**Which strain along [1-100] under uniaxial stress gives ZnO (wurtzite) the wanted volume per atom**

Runs with r2SCAN+D3(BJ)-ATM in the unnamed code determine at which strain along [1-100] under uniaxial stress the volume per atom of ZnO (wurtzite) equals 11.69 Å³, within 0.01 Å³. For this question, the workflow performs runs at -2, -1, 0, +1 and +2 % and at no intermediate setting.

At 0 %, the first calculation yields 11.73 Å³.

Because stretching a crystal usually gives it more volume, a result that is too high points to −1 % as the next setting. That run gives 11.70 Å³.

The target of 11.69 Å³ is met within the tolerance, so no further run is needed.